Which of 12 crystals that contain zinc has a bulk modulus of 154 GPa, within 4 GPa? To find out, the bulk modulus is calculated with PET-OMAD-S in UPET, one candidate at a time.

Previous calculations supply the starting point here, namely the volume per atom of each candidate:

```
candidate       structure  volume per atom (Å³)
ZnHg3Te2S2             Cm                 27.93
Zn3Au          Cu3Au type                 14.52
Zn3AlPt3Sn           Amm2                 15.22
ZnCu4HgSi2Se8          C2                 21.43
Zn3Sb          Cu3Au type                 17.97
ZnPb2Te2S           P-3m1                 26.98
Zn3BeTe4            P-43m                 26.46
ZnWO4                P2/c                 10.94
TiZn3          Cu3Au type                 14.31
MgZn3Te2S2           P3m1                 24.37
ZnCdSe2              P3m1                 25.19
Mg3Zn3Se5S           P3m1                 23.61
```

Earlier results for crystals that contain zinc offer a useful guide: among them, a larger volume per atom mostly goes with a lower bulk modulus. That pattern shapes the choice of which candidate to try.

The search starts with ZnHg3Te2S2, which gives 50 GPa.

The value lies below the target. A smaller volume per atom is needed, and ZnWO4, with 10.94 Å³, gives 153 GPa.

That falls inside the tolerance, so this is the crystal the search set out to find.